## Choosing the pressure for ScInN2 (R-3m) to reach a set lattice parameter a

We want to find the pressure at which ScInN2 (R-3m) has a lattice parameter a of 3.2242 Å, allowing a tolerance of 0.0020 Å. The calculations use PBEsol in the unnamed code. The calculations are restricted to the following settings: 0, 2, 4 and 6 GPa.

The first run, at 0 GPa, gives 3.2485 Å. Because pressure usually shortens the lattice parameters, a result that is too high tells us which side of the range to try next. We therefore choose 4 GPa and obtain 3.2284 Å. The last step went the right way but not far enough, so the next run is at 6 GPa, further on. It gives 3.2191 Å. Between 4 GPa and 6 GPa the result passes the target of 3.2242 Å, but neither of these neighbouring settings lands within the tolerance. The best available result is 3.2284 Å, from 4 GPa. Linear interpolation places the target at roughly 4.9 GPa.